Which of these 11 crystals of two elements has a maximum zone-centre phonon frequency without LO shift of 418 cm⁻¹, within 10 cm⁻¹? We'll check them one by one, using MACE-MPA-0 in MACE.

The table lists the mean atomic mass for each candidate. We have those numbers already.

| candidate | mean atomic mass (u) |
|---|---|
| TmP (rock salt) | 100.0 |
| Ge3P4 (P31c) | 48.8 |
| Si5Ge3 (Cmm2) | 44.8 |
| Ca3Au8 (Im-3m) | 154.2 |
| AlW (Cmmm) | 105.4 |
| NiMo (CsCl type) | 77.3 |
| AlAs (zinc blende) | 51.0 |
| AlN (rock salt) | 20.5 |
| Cr2Mo5 (Fmmm) | 83.4 |
| TiCu (WC type) | 55.7 |
| NbMo (CsCl type) | 94.4 |

Here is a useful trend. Among crystals of two elements, when the mean atomic mass is higher, the maximum zone-centre phonon frequency without LO shift is mostly lower. Earlier results show this. We follow it.

1. First candidate: TmP. Result: 234 cm⁻¹.
2. Below target. Next is AlN, whose mean atomic mass is lower, at 20.5 u. We get 412 cm⁻¹.

This crystal fits. The search ends here.